# Which pressure gives La2O3 (P-3m1) the band gap we want?

Using PBE0@PBE in GPAW 26.7.0, I look for the pressure at which the band gap of La2O3 (P-3m1) equals 6.388 eV, within 0.006 eV. I took crystal structures that had already been relaxed with PBEsol. I can only run the calculations at 0, 2.5, 5, 7.5 and 10 GPa, so the answer must be picked from these settings.

My first run, at 10 GPa, gives 6.351 eV.

Too low on the first run, at a setting that cannot be pushed further: so the remaining candidates all lie on one side. The next run uses 5 GPa and gives 6.415 eV.

By a straight line through the two most recent points, the target lies at about 7.1 GPa. At 7.5 GPa, the closest setting I can use, I get 6.385 eV.

The result lies within the tolerance, so I am done after three runs.